Finding the thickness of a film with (001) faces at which TiAu2 (I4/mmm) reaches a set net spin moment per atom

This search finds the thickness of a film with (001) faces that gives TiAu2 (I4/mmm) a net spin moment per atom of 0.197 μB, within 0.004 μB. Each run is a PBE calculation in SIESTA. Only the settings 4.2, 8.5, 12.7 and 16.9 Å can be computed.

Starting at 12.7 Å, the value is 0.208 μB. This is too high, and a single run does not show which way to go. A second run at 8.5 Å gives 0.212 μB.

That moved away from the target, so the search turns to 16.9 Å on the other side, which gives 0.197 μB. That result meets the target of 0.197 μB within the tolerance. The search stops after three runs.